Let us find the thickness of a hydrogen-capped film with (10-10) faces at which Ge (P6_3/mmc) reaches a band gap of 0.7 eV, to within 0.1 eV. We try settings one at a time, calculating each with Quantum ESPRESSO at the PBEsol level. The available settings are limited to 3.5, 6.9, 10.4 and 13.9 Å.

Our first try is at 3.5 Å, and it comes out at 1.4 eV.

We began at one end of the range and got a value above the target. The search can only continue in one direction now. Trying 10.4 Å gives 0.7 eV.

The result falls within the tolerance, so the search is finished after two runs.